We wish to determine the share of Sr replaced by Ba for which Sr2SnO4 (Cmce) has a lattice parameter c of 5.9374 Å, allowing a tolerance of 0.0030 Å. Each trial is a calculation with SevenNet-l3i5, carried out in SevenNet. Runs may be carried out at 0, 25, 50, 75 and 100 %, and at no other settings.

The calculation at 25 %, our starting point, gives 5.9291 Å. Because the value is too low and its dependence on the setting is not yet known, a second run follows at 75 %. It gives 5.9513 Å.

Drawing a straight line through the two most recent points, we expect the target at roughly 44 %. The closest setting we can use is 50 %. It gives 5.9357 Å. This agrees with the target within the tolerance, and the search concludes.